Adjusting the pressure to set the lattice parameter a of Sr2HfSnO6 (C2/m)

Calculations with optB88-vdW in CP2K were made to find at which pressure the lattice parameter a of Sr2HfSnO6 (C2/m) would come to 9.964 Å, with a tolerance of 0.005 Å. Calculations could be performed at 0, 1.5, 3 and 4.5 GPa, and at these settings alone.

At 0 GPa, the first calculation yielded 10.025 Å. The current result was too high. As pressure usually shortens the lattice parameters, the setting was moved to 1.5 GPa, where the value came out at 9.992 Å. A straight line through the two most recent runs met the target at roughly 2.8 GPa. Since 3 GPa was the nearest available setting, it was taken next. It gave 9.962 Å. This lay within the tolerance of the target, and the search ended there after three runs.